### Finding the biaxial strain in the (0001) plane at which NaSn2As2 (R-3m) reaches a target mean nearest-neighbour distance

For NaSn2As2 (R-3m), the biaxial strain in the (0001) plane giving a mean nearest-neighbour distance of 2.7687 Å within 0.0008 Å is located with PBEsol calculations in VASP 6.6.1. Calculations are available only at -0.5, 0, +0.5 and +1 %.

The first run, at +1 %, gives 2.7742 Å.

The value so far is too high. Since stretching a crystal usually moves its atoms apart, the next setting is 0 %, which gives 2.7635 Å.

A straight line through the last two runs reaches the target at about +0.49 %. The nearest available setting, +0.5 %, gives 2.7690 Å.

The target of 2.7687 Å is thus met within tolerance, after three runs.